The aim is the biaxial strain in the (100) plane giving TiWO4 (Cmmm) a density of 7.640 g/cm³, within 0.010 g/cm³, found by PBEsol calculations in the unnamed code. Values exist only at -1.5, -1, -0.5 and 0 %, with no intermediate settings.

Initially, at -0.5 %, the value is 7.699 g/cm³. The value so far is too high. Since stretching a crystal usually lowers its density, the next run uses 0 %, which gives 7.637 g/cm³. The result matches the target of 7.640 g/cm³ within the tolerance, so the search ends after two runs. Interpolation between the runs places the exact value of 7.640 g/cm³ at about -0.024 %.